## Screening crystals that contain silver for a target density

The question is which of 14 crystals that contain silver reaches a density of 7.565 g/cm³, within 0.200 g/cm³. Each candidate is calculated in turn, with PBE in VASP. Each candidate's mean atomic mass is already available:

```
candidate             mean atomic mass (u)
Ag3AsO4 (P-43n)                         58
LaAg (CsCl type)                       123
Mg2CuAgAs2 (P-4m2)                      62
CuAgO (half-Heusler)                    62
Ti7Al4Ag3 (P4mm)                        55
Ag2S (Pn-3m)                            83
InAgTeS (C2)                            96
TaAgIr2 (Heusler)                      168
YAg2AuCl6 (Fm-3m)                       71
Ag2Au2SeO (Amm2)                       117
GaAgO2 (R3m)                            52
AlCoAgRu (F-43m)                        74
Na2NbAgO4 (P-6m2)                       39
Ce2InCoAg (Pmc2_1)                     112
```

Guide for the search: in earlier results for crystals that contain silver, the density is mostly higher where the mean atomic mass is higher. The search starts with TaAgIr2. Result: 17.490 g/cm³. Too high. So the next candidate has a lower mean atomic mass. This is CuAgO, at 62 u. Result: 7.461 g/cm³. This is the crystal we were looking for. No further candidate is needed.